We screened 8 sheets that contain bromine for a minimum direct gap of 1.53 eV, within 0.06 eV, by calculating one candidate at a time with r2SCAN+D3(BJ) in the unnamed plane-wave code.

Values of the mean nearest-neighbour distance from earlier calculations were available for all candidates and are given below.

\begin{tabular}{lrr}
\hline
candidate & form & mean nearest-neighbour distance (Å) \\
\hline
Nb2SeS3Br4 & 3 layers & 2.426 \\
CdBr2 & turned 180°, Br over Br & 2.785 \\
IrBr3 & single layer & 2.494 \\
AuBr & 3 layers & 2.475 \\
Ti4BrN4Cl3 & 2 layers & 2.156 \\
BiBrO & 3 layers & 2.607 \\
NbBr2O & single layer & 2.224 \\
TiPBr & single layer & 2.495 \\
\hline
\end{tabular}

Candidates were chosen according to earlier findings for sheets that contain bromine, in which a larger mean nearest-neighbour distance mostly accompanied a larger minimum direct gap.

First, 1.98 eV was obtained for AuBr. The value lay above the target, and the search moved to a smaller mean nearest-neighbour distance. The candidate Nb2SeS3Br4, with a mean nearest-neighbour distance of 2.426 Å, gave 1.52 eV. This value fell within the tolerance, so the crystal was accepted and the search was concluded.